Finding the pressure that gives ZrHfCl8 (P2) the wanted lattice parameter b

This entry tracks the search for the pressure that brings the lattice parameter b of ZrHfCl8 (P2) to 6.84 Å, within 0.03 Å, using vdW-DF-cx calculations in SIESTA 5.4.2. Runs exist for 0, 2, 4 and 8 GPa and for no other settings.

Starting at 0 GPa, we get 7.24 Å. So far the result is too high. We know that pressure usually shortens the lattice parameters, so the search moves to 2 GPa. That run gives 6.98 Å. From the last two runs, a linear estimate gives roughly 3.1 GPa. The next run is at 4 GPa, the nearest available, and gives 6.83 Å. That result is within the tolerance, which ends the search.